The question considered is which of 9 crystals that contain aluminium reaches a band gap of 3.60 eV, with a tolerance of 0.10 eV. The band gap is computed candidate by candidate, with LAK in VASP. All calculations start from structures previously relaxed with PBEsol. The mean atomic mass of each candidate is already known and is listed below.

| candidate | structure | mean atomic mass (u) |
|---|---|---|
| AlGaIn6N8 | P3m1 | 56 |
| Al2InBSb2AsP | Pmm2 | 66 |
| ScAlGaInO6 | R3 | 35 |
| Al2InN3 | Immm | 35 |
| EuAl2In2 | Imm2 | 87 |
| AlGa3O6 | Cm | 33 |
| La3Al2RuO9 | P4/mmm | 48 |
| Al4Co2CuPt | P1 | 61 |
| AlBSbN | Pmm2 | 43 |

The choice of candidate is guided by earlier results for crystals that contain aluminium: where the mean atomic mass is higher, the band gap is mostly smaller. The first candidate is Al2InBSb2AsP, with a band gap of 0.26 eV. Since the result is below target, AlGa3O6 is chosen for its lower mean atomic mass of 33 u. It gives 3.69 eV. With this result the target of 3.60 eV is met within the tolerance, and this crystal is therefore the answer.